Finding the pressure at which AlAs (zinc blende) reaches a given density

We searched for the pressure that brings the density of AlAs (zinc blende) to 3.78 g/cm³ within 0.01 g/cm³, using PBEsol in SIESTA. The possible settings are 0, 1.5, 3, 4.5 and 6 GPa, and no others.

The first run, at 4.5 GPa, gives 3.85 g/cm³.

The current value is too high. Pressure raises the density, so 3 GPa is the next choice, and it gives 3.78 g/cm³. The result is within tolerance, which ends the search after two runs.